The search covers 9 crystals of space group I4/mmm that contain antimony, of which one with a mean nearest-neighbour distance of 2.9993 Å, to within 0.0100 Å, is required. Each candidate is calculated individually with PBEsol in VASP.

The following table lists the candidates together with their known mean atomic mass.

\begin{tabular}{lr}
\hline
candidate & mean atomic mass (u) \\
\hline
Sr8Sb4H2O & 80.4 \\
KFe2Sb2 & 78.9 \\
Tl4Bi3Sb & 195.8 \\
BaCaPd4Sb4 & 109.0 \\
Ca8Sb4H2O & 55.0 \\
Ba8Sb4H2O & 106.9 \\
CaReBiSb & 139.3 \\
Sb2TeS2 & 87.0 \\
BaReBiSb & 163.6 \\
\hline
\end{tabular}

The choice is guided by a trend in earlier results for crystals of space group I4/mmm that contain antimony: those with a higher mean atomic mass mostly show a larger mean nearest-neighbour distance. The first calculation, for Tl4Bi3Sb, gives a mean nearest-neighbour distance of 3.3410 Å. Being too high, this value points to a crystal with a lower mean atomic mass. BaCaPd4Sb4, with 109.0 u, is calculated next and gives 2.8409 Å. A linear estimate from the last two results suggests a mean atomic mass of roughly 136.5 u. Among the candidates left, CaReBiSb (139.3 u) is nearest, and its calculation yields 2.9282 Å. A straight line through the preceding two results meets the target at a mean atomic mass of approximately 164.0 u. The candidate closest to this is BaReBiSb, with 163.6 u, and it yields 2.9962 Å. Accordingly, this is the crystal that was looked for, and no further candidates need be examined.